We looked for a crystal among 10 crystals that contain tantalum whose mean nearest-neighbour distance is 2.444 Å, within 0.030 Å, calculating one candidate at a time using PBEsol in VASP.

The table below gives the mean atomic mass of each candidate, which is known beforehand.

```
candidate     structure  mean atomic mass (u)
TaTlF8             Amm2                 53.73
TaCu3        Cu3Au type                 92.90
Ta2NbC3            C2/m                 81.81
ScTaIn2As2         F222                100.90
Sc2TaNbAg4         Pmm2                 99.41
TaVCo6             Cmmm                 73.19
Zr2Ta3             R-3m                145.06
Ta2Nb2P3N            C2                 81.83
Ta4InTe4Se4       F-43m                128.07
Ta3Nb3Si2           R32                109.72
```

Among crystals that contain tantalum, a higher mean atomic mass has mostly gone with a larger mean nearest-neighbour distance in earlier results, and the search uses this. A first calculation for TaCu3 yields a mean nearest-neighbour distance of 2.663 Å. Since the value is too high, the next candidate should have a lower mean atomic mass. That is TaVCo6, at 73.19 u, and it yields 2.455 Å. The search is finished: this is the crystal that was sought, found after two runs.